At which share of As replaced by N does GaIn5As6 (Cm) reach a mean nearest-neighbour distance of 2.156 Å, within 0.020 Å? MACE-MPA-0 calculations in MACE 0.3.16 answer this. The calculations can be run at 0, 33.3, 66.7, 83.3 and 100 % and at no other setting.

A first run at 100 % yields 2.092 Å.
With the extreme setting the value is too low, which leaves settings on one side only. 66.7 % comes next and gives 2.187 Å.
A straight line through the last two runs reaches the target near 78 %. The nearest available setting, 83.3 %, gives 2.146 Å.
The result is close enough to 2.156 Å, so the search is complete after three runs.